Target: a volume per atom of 18.655 Å³ for CuAg5Sn2 (Pm), within 0.030 Å³. The setting varied is biaxial strain in the (001) plane, and each run uses PBE in Quantum ESPRESSO. No settings other than 0, +1, +2 and +3 % are available for calculation.

First run: 18.481 Å³ at 0 %. So far the value is too low. It is known that stretching a crystal usually gives it more volume. Accordingly, +2 % is tried next and gives 18.854 Å³. A linear estimate from the last two runs puts the target near +0.9 %. The closest setting available, +1 %, gives 18.653 Å³. This is within the tolerance, so the search ends.